So, for CaTe (rock salt): which biaxial strain in the (001) plane brings its band gap to 1.39 eV, to within 0.01 eV? We'll work it out with PBEsol, using VASP 6.6.1. The runs are limited to -1, 0, +1 and +2 %, with nothing in between.

Our first run is at 0 %, and it comes out at 1.35 eV. We're under the target. To see which way things go, we try +1 %, and that gives 1.40 eV.

This result meets the target within the tolerance, and with two runs made, we're finished. To hit 1.39 eV exactly, interpolation between the runs suggests about +0.80 %.